The target is a Young's modulus of 59.72 GPa, within 3.00 GPa, among 12 crystals that contain bismuth. We evaluate the candidates singly with PBEsol in VASP. Previous calculations supply the mean nearest-neighbour distance for each candidate, listed here.

\begin{tabular}{lrr}
\hline
candidate & structure & mean nearest-neighbour distance (Å) \\
\hline
MgTiNi2Bi2 & R3m & 2.57 \\
BiSb & R3m & 3.00 \\
Al2InBiP2 & Cm & 2.45 \\
YRuBi & half-Heusler & 2.85 \\
K3Bi & Fm-3m & 3.70 \\
BaSrBiCl & P4/mmm & 3.30 \\
PtBi & CsCl type & 3.00 \\
LaPtBi & half-Heusler & 2.97 \\
PtBi & NiAs type & 2.81 \\
YBi2ClO4 & P4/mmm & 2.38 \\
Si3Bi4 & P-43m & 2.72 \\
Ca3Bi2 & P-3m1 & 3.20 \\
\hline
\end{tabular}

Earlier results for crystals that contain bismuth show that those with a larger mean nearest-neighbour distance mostly have a lower Young's modulus. This guides the choice of candidates.

The first candidate is YRuBi, and its Young's modulus comes out as 97.71 GPa. The result exceeds the target. We therefore pick BaSrBiCl, whose mean nearest-neighbour distance is larger at 3.30 Å, and obtain 40.43 GPa. A linear estimate from the last two results suggests a mean nearest-neighbour distance of about 3.15 Å. Among those left, Ca3Bi2 is closest with 3.20 Å. Its result is 37.70 GPa. Ca3Bi2 breaks the rule of thumb, since its result moves away from the target. Other factors besides the mean nearest-neighbour distance matter, so the search continues. Since the value lies below the target, we choose a smaller mean nearest-neighbour distance and calculate LaPtBi (2.97 Å), which gives 97.05 GPa. Too high. The next candidate, BiSb, has a larger mean nearest-neighbour distance (3.00 Å) and yields 58.74 GPa. It is the crystal the search is after, so no further candidate is checked.